The question: at which thickness of a film with (11-20) faces does the mean nearest-neighbour distance of AlCu (R-3m) reach 2.5022 Å, within 0.0005 Å? We answer it with LDA calculations in CP2K 2026.2. Runs are possible only at 5.5, 6.9, 8.2 and 9.6 Å.

First run: 5.5 Å. Result: 2.4448 Å.

As the first run was made at an end of the range and fell short, there is just one direction left to explore. Trying 8.2 Å gives 2.5025 Å.

The tolerance is met, and no further run is needed.